### Target lattice parameter c of Ti3WSi4 (Pmm2): scan over pressure

The question was at which pressure the lattice parameter c of Ti3WSi4 (Pmm2) would come to 4.776 Å, with a tolerance of 0.004 Å. Calculations with r2SCAN in VASP were used to answer it. Only the settings 0, 2, 4, 6 and 8 GPa were accessible to the calculations.

Starting at 0 GPa, the calculation returned 4.835 Å.
The result was too high, and it is known that pressure usually shortens the lattice parameters. The search therefore moved to 2 GPa, which gave 4.812 Å.
From the last two runs, a linear estimate placed the target near 5.1 GPa. We used the closest available setting, 6 GPa, and obtained 4.773 Å.
With this result inside the tolerance, the search was complete after three runs.